The goal is a volume per atom of 11.077 Å³ for CaMnN2 (P6_3/mmc), within 0.010 Å³. We change the biaxial strain in the (11-20) plane and calculate the volume per atom with PBE, using VASP 6.6.1. The available settings are 0, +0.5, +1 and +1.5 %. No other values can be used.

The first run is at 0 %. It gives 10.923 Å³.
The current value is too low. Because stretching a crystal usually gives it more volume, the next setting is +1 %. This run gives 11.083 Å³.
This lies within the tolerance. The search took two runs.
By interpolation between the runs, the value 11.077 Å³ lies at about +0.962 %.